Goal: find the pressure at which the density of AuC6 (P6/mmm) reaches 6.022 g/cm³, within 0.040 g/cm³. We run PBEsol calculations in GPAW 26.7.0. The only settings we can calculate are 0, 3, 6, 9 and 12 GPa.

Starting point 3 GPa. Result: 5.680 g/cm³. We know that pressure raises the density. With the value too low, the next setting is 9 GPa, and it returns 6.088 g/cm³.

The runs at 3 GPa and 9 GPa enclose the target. At 6 GPa, between the two, we obtain 5.905 g/cm³. Neither 6 GPa nor 9 GPa gives a result within the tolerance of the target value, although 6.022 g/cm³ lies between them and the two settings are neighbours. 9 GPa is closer, at 6.088 g/cm³. Drawing a straight line between the two results, the target falls at about 7.9 GPa.

The following table collects the runs above in chronological order.

```
pressure (GPa)  density (g/cm³)
3                         5.680
9                         6.088
6                         5.905
```